# Workflow record: strain normal to the plane of AlGaO3 (R3m) controlled by biaxial strain in the (0001) plane

This search looked for the biaxial strain in the (0001) plane that brought the strain normal to the plane of AlGaO3 (R3m) to -4.3 %, with a tolerance of 0.3 %, using r2SCAN+D3(BJ) in VASP. Runs were possible only at the following settings: -1, -0.5, +0.5 and +1 %.

At -0.5 %, the first run gave 1.2 %. The run left the value too high. As a crystal that is stretched in a plane usually gets thinner across it, the setting was moved to +0.5 %, and the result was -2.1 %. Following a straight line through the last two points, the target was expected at about +1.17 %. The next run, at +1 %, gave -4.1 %. The tolerance was met at this point, and the search ended.